Goal: a minimum direct gap of 0.40 eV, within 0.10 eV. Candidates: 12 crystals that contain germanium. Method: TASK in GPAW, one candidate per run. The atomic positions and cells were first relaxed with rev-vdW-DF2. Each candidate has a known mean atomic mass, as follows:

| candidate | structure | mean atomic mass (u) |
|---|---|---|
| Sc2Ge2Te5 | P-3m1 | 97 |
| GeBi2Sb2S7 | P3m1 | 80 |
| InTlGeI3Cl3 | R3m | 98 |
| ZnGeO2 | Cmc2_1 | 43 |
| Ge2As2Te5 | P-3m1 | 104 |
| Ge2SeS | R-3m | 64 |
| GeSnO2 | Cmc2_1 | 56 |
| Ge2SeS | Amm2 | 64 |
| Ge8Se7S | Cm | 73 |
| GePSe3 | C2/m | 68 |
| ScGe2SbTe5 | P3m1 | 106 |
| GeSnTeSe | Pm | 99 |

We use a trend from earlier results. In crystals that contain germanium, the minimum direct gap is mostly smaller when the mean atomic mass is higher. We calculate GeBi2Sb2S7 first. It gives 1.14 eV. Above the target. Next candidate: Sc2Ge2Te5, with a higher mean atomic mass of 97 u. Result: 0.78 eV. Since the result is too high, we choose a crystal with a higher mean atomic mass. This is ScGe2SbTe5, at 106 u. Its result is 0.34 eV. This crystal meets the target of 0.40 eV. The search ends after three runs.